# Finding the biaxial strain in the (001) plane that gives TiSi2O6 (C2) the right volume per atom

Calculations with PBEsol in VASP 6.6.1 are used to track down the biaxial strain in the (001) plane at which the volume per atom of TiSi2O6 (C2) comes to 14.524 Å³, allowing a margin of 0.030 Å³. Runs are available at -2.4, -1.6, -0.8 and 0 % and at no other settings.

Starting at −2.4 %, the calculation returns 14.069 Å³.
It is known that stretching a crystal usually gives it more volume. Since the value found so far is too low, the search shifts accordingly to −1.6 %, where the result is 14.296 Å³.
On a linear estimate, the target lies at about −0.80 %. The nearest setting that can be used is −0.8 %, and it gives 14.526 Å³.
That falls inside the tolerance, which brings the search to a close.